Among 11 cadmium-doped crystals, I'm looking for one whose maximum gap near the Fermi level comes to 2.609 eV, within 0.090 eV. Method: PBEsol in VASP 6.6.1, one candidate per run.

Here is the distance to the site's neighbours for each candidate, taken from earlier calculations.

| candidate | crystal structure | defect | mean distance to neighbours (Å) |
|---|---|---|---|
| TaCu3S4 | P-43m | Cd-doped, cell of 32 atoms | 2.5849 |
| Ag3AsSe4 | I-42m | Cd-doped, cell of 32 atoms | 2.6445 |
| AlGaO3 | C2/m | Cd-doped, cell of 30 atoms | 2.2167 |
| Zn2SeS | P-4m2 | Cd-doped, cell of 32 atoms | 2.5010 |
| AlGaAsP | Pmm2 | Cd-doped, cell of 32 atoms | 2.5356 |
| Al2GaN3 | P3m1 | Cd-doped, cell of 24 atoms | 2.1541 |
| AlGaInAs3 | Pmm2 | Cd-doped, cell of 24 atoms | 2.6016 |
| Al2SbAs | P-4m2 | Cd-doped, cell of 32 atoms | 2.6804 |
| Al2InP3 | P3m1 | Cd-doped, −2.4% biaxial strain in the (0001) plane, cell of 24 atoms | 2.4874 |
| Li2WSnO6 | R3 | Cd-doped, cell of 40 atoms | 2.1465 |
| ScInN2 | P4/mmm | Cd-doped, cell of 32 atoms | 2.3386 |

Among cadmium-doped crystals, a larger distance to the site's neighbours has mostly gone with a smaller maximum gap near the Fermi level in earlier results, so the search uses that as a guide.

Cd-doped TaCu3S4 goes first and comes out at 1.666 eV. Too low. Going to a smaller distance to the site's neighbours, I picked Cd-doped ScInN2 (2.3386 Å), which gives 0.301 eV. With Cd-doped ScInN2, the result moved off target despite its distance to the site's neighbours. The search goes on. Since the value is too low, a candidate with a smaller distance to the site's neighbours is chosen next. This is Cd-doped Li2WSnO6, whose distance to the site's neighbours is 2.1465 Å, and its result is 2.594 eV. That matches the target of 2.609 eV, and the search is done after three runs.